### On the pressure required for a given mean nearest-neighbour distance of Hf (hcp)

The question is at which pressure the mean nearest-neighbour distance of Hf (hcp) reaches 3.1125 Å, within 0.0020 Å. I approached it with CHGNet 0.3.0 calculations in the chgnet package. No settings other than 0, 1.5, 3 and 4.5 GPa can be used for the runs.

At 3 GPa, the calculation gives 3.1285 Å. At this point the result is too high. It is known that pressure usually brings the atoms closer together, so the search moves to 4.5 GPa. This gives 3.1137 Å. That is close enough to the target of 3.1125 Å, and the search concludes after two runs.